Calculations with PBEsol in the unnamed plane-wave code are used to determine the biaxial strain in the (110) plane at which MgF2 (rutile) has a maximum zone-centre phonon frequency without LO shift of 496 cm⁻¹, within 2 cm⁻¹. Calculations are available only at 0, +1, +2 and +3 %, so the question can be answered only for these settings.

The search begins at 0 %, where the result is 500 cm⁻¹. Because the opening run at the extreme end of the range already produced a value above the target, the search could move in one direction only. At +2 % the result was 485 cm⁻¹.

Drawing a straight line through the two most recent results puts the target near +0.5 %. The closest setting that can be used, +1 %, yields 491 cm⁻¹. The target 496 cm⁻¹ falls between the results for 0 % and +1 %, which are adjacent settings. Both miss the tolerance. Closest: 0 %, at 500 cm⁻¹. A straight line between the two results crosses the target near +0.4 %.